# The density of GaAlN2 (P3m1) as a function of biaxial strain in the (0001) plane

We want to find the biaxial strain in the (0001) plane at which GaAlN2 (P3m1) has a density of 4.572 g/cm³, to within 0.008 g/cm³. The calculations use PBE in VASP 6.6.1. Calculations can be done at 0, +0.75, +1.5 and +2.25 % and at no other settings.

A first run at 0 % comes out at 4.623 g/cm³. So far the result is too high. We know that stretching a crystal usually lowers its density. That points us to +1.5 %, and this run gives 4.519 g/cm³. A linear estimate from the last two points puts the target near +0.74 %, so we run at +0.75 %, the closest setting, and get 4.571 g/cm³. This lands close enough to 4.572 g/cm³, and we stop.

The table below lists all the runs described above, in the order they were made.

```
strain (%)  density (g/cm³)
0                     4.623
1.5                   4.519
0.75                  4.571
```